The task is to find, among 10 films that contain palladium, a crystal whose maximum atomic spin moment is 0.784 μB within 0.100 μB. Each candidate is computed in turn with LDA in SIESTA 5.4.2. Structural relaxation was not part of these runs: it had been done before with PBEsol.

From earlier calculations we already have the density of states near the Fermi level for every candidate:

```
candidate         crystal structure                     film  DOS within 0.2 eV of the Fermi level (states/eV per atom)
Fe3CoNiPd(010)                 Amm2                    7.3 Å                                                      1.065
Co4Pd3(100)                       –  10 Å, Pd at the surface                                                      1.098
CrCo2Pd3O6(010)                C2/m                   12.8 Å                                                      0.543
MnFeNiPd(110)                  Pmm2                    8.5 Å                                                      0.888
Co4Pd2Pt(100)                     –  10 Å, Pt at the surface                                                      1.129
Co3PdPt2O6(010)                C2/m                   12.7 Å                                                      0.465
NiPd(10-10)                   P-3m1                    4.6 Å                                                      1.955
MnPdTe2(10-10)                P-3m1                   14.3 Å                                                      0.535
Ni3Pd(100)                     Pmmn                    4.1 Å                                                      1.935
Fe2Pd3Te5(11-20)                  –  10 Å, Fe at the surface                                                      0.818
```

Earlier results for films that contain palladium show that those with a higher density of states near the Fermi level mostly have a smaller maximum atomic spin moment. This guides the choice of the next candidate.

A first calculation on CrCo2Pd3O6(010) returns 2.424 μB. To bring the result down, the search picks a crystal with a higher density of states near the Fermi level: Co4Pd2Pt(100) (1.129 states/eV per atom). It gives 1.864 μB. Too high, then. Next is Ni3Pd(100), whose density of states near the Fermi level of 1.935 states/eV per atom is higher, and it yields 0.728 μB. This is the crystal we were looking for, so the search ends.